**Strain along [010] under uniaxial stress as a handle on the minimum direct gap of Ti3GeO8 (Pm)**

The question here is which strain along [010] under uniaxial stress brings the minimum direct gap of Ti3GeO8 (Pm) to 3.085 eV, with a tolerance of 0.020 eV. The runs were done with PBEsol in GPAW. Keep in mind that runs can be done only at -2, -1, 0, +1 and +2 %.

Our first run is at +1 %. It yields 2.980 eV. Too low so far, and with one point the direction is unknown. The run at 0 % gives 3.095 eV. That is close enough to the target of 3.085 eV, and the search stops. Between the runs, exactly 3.085 eV is reached at about +0.09 %, by interpolation.